**NaZnP (P4/nmm): strain along [001] under uniaxial stress required for a given volume per atom**

Task: find the strain along [001] under uniaxial stress that brings the volume per atom of NaZnP (P4/nmm) to 18.71 Å³ (tolerance 0.03 Å³). Method: PET-OMAD-S, program: UPET. Runs can be carried out at -3, -1.5, 0, +1.5 and +3 % and at no other setting.

The search begins at 0 %, where the value is 18.36 Å³.

The last result is too low, and stretching a crystal usually gives it more volume. Accordingly, +1.5 % is tried next. It yields 18.55 Å³.

Fitting a straight line to the last two runs gives roughly +2.8 %. The closest setting is +3 %, where the value is 18.73 Å³.

With 18.73 Å³ at +3 %, the condition is fulfilled after three runs.